# The minimum direct gap of crystals of space group C222 and the search for a target value

Among 11 crystals of space group C222, which one has a minimum direct gap of 1.07 eV to within 0.20 eV? We calculate the minimum direct gap with HSEsol in VASP, taking one candidate at a time. The geometries entering these calculations come from an earlier relaxation with PBE. The mean atomic mass of each candidate is already known and is listed in the table below.

| candidate | mean atomic mass (u) |
|---|---|
| TiSi2O6 | 22.23 |
| HfSi2O6 | 36.74 |
| GeC2O6 | 21.41 |
| Si2CO6 | 18.24 |
| Zr2GeO6 | 39.01 |
| ZrSi2O6 | 27.04 |
| GePb2O6 | 64.78 |
| ZrSi3O8 | 25.29 |
| W2MoSi6 | 70.24 |
| TiGe2O6 | 32.12 |
| Si2SnO6 | 30.10 |

The search is guided by a trend seen in earlier results for crystals of space group C222, namely that those with a higher mean atomic mass mostly have a smaller minimum direct gap.

Starting with Zr2GeO6, we obtain a minimum direct gap of 6.19 eV. This is too high, so the next candidate should have a higher mean atomic mass. We take W2MoSi6, with a mean atomic mass of 70.24 u, and obtain 0.99 eV. This crystal therefore meets the target of 1.07 eV within the tolerance, and the search ends after two runs.